This search goes through 10 crystals that contain hafnium to find an effective hole mass of 2.0 mₑ within 0.1 mₑ. The calculations use r2SCAN in the unnamed code, one candidate at a time.

The minimum direct gap of each candidate is known from earlier calculations. The values are listed below.

```
candidate,structure,minimum direct gap (eV)
Hf2SiGeO8,I-4m2,5.69
HfSi2SnO8,Cmmm,3.63
Hf3Ge3N8,Cc,2.88
Sr2ZrHfO6,Fm-3m,4.11
Hf3SnPb2O9,P-3m1,2.60
HfCdN2,P3m1,1.45
HfTiSn2O6,I4mm,2.48
Hf4SiGeSn2O16,P-4m2,4.01
Zr3HfO8,Immm,4.20
HfTiGe2O8,Immm,2.02
```

For crystals that contain hafnium, earlier results link the minimum direct gap to the effective hole mass. Those with a larger minimum direct gap mostly have a larger effective hole mass. The search makes use of this trend. Candidate 1 is HfCdN2. Its effective hole mass is 0.4 mₑ. Too low a result calls for a larger minimum direct gap. The candidate Zr3HfO8, at 4.20 eV, gives 2.0 mₑ. This crystal meets the target within the tolerance. The search is complete.